**Locating a specified band gap among crystals of space group R3m that contain phosphorus**

For 10 crystals of space group R3m that contain phosphorus, the band gap is calculated with PBEsol0 in VASP 6.6.1, candidate by candidate, until one reaches 2.55 eV within 0.09 eV. A prior relaxation with PBEsol provided the crystal structures for these calculations.

The known mean atomic mass of the candidates is as follows.

```json
[
  {"candidate": "Al2AsP", "mean atomic mass (u)": 40},
  {"candidate": "Ga2AsP", "mean atomic mass (u)": 61},
  {"candidate": "ScGaAsP", "mean atomic mass (u)": 55},
  {"candidate": "Ga5Sb3AsP", "mean atomic mass (u)": 82},
  {"candidate": "AlInP2", "mean atomic mass (u)": 51},
  {"candidate": "GaAlP2", "mean atomic mass (u)": 40},
  {"candidate": "GaInAsP", "mean atomic mass (u)": 73},
  {"candidate": "Al2GaInP4", "mean atomic mass (u)": 45},
  {"candidate": "GaTlAsP", "mean atomic mass (u)": 95},
  {"candidate": "In5Sb3AsP", "mean atomic mass (u)": 105}
]
```

Among crystals of space group R3m that contain phosphorus, a higher mean atomic mass mostly goes with a smaller band gap, according to earlier results. This guides the choice of candidates.

1. For GaTlAsP, the first candidate, the result is 0.83 eV.
2. Too low. The next candidate, ScGaAsP, has a lower mean atomic mass of 55 u and gives 2.02 eV.
3. To raise the result, the search moves to a lower mean atomic mass, choosing Al2GaInP4 (45 u). Its result is 2.54 eV.

The value meets the target 2.55 eV within the tolerance, so this crystal is the result of the search.